At what biaxial strain in the (001) plane does the mean nearest-neighbour distance of Ag3Sb (Pmm2) come to 2.907 Å, within 0.001 Å? This is settled by calculations with UPET using PET-OMAD-S. In practice this question can only be addressed at -0.5, 0, +0.5 and +1 %, since these are the only settings at which runs are possible.

At 0 %, the initial calculation yields 2.899 Å. The result so far was too low, and since stretching a crystal usually moves its atoms apart, the next run used +1 %, which gave 2.907 Å. Since this meets the target of 2.907 Å within the tolerance, the search ended here, having required two runs in all.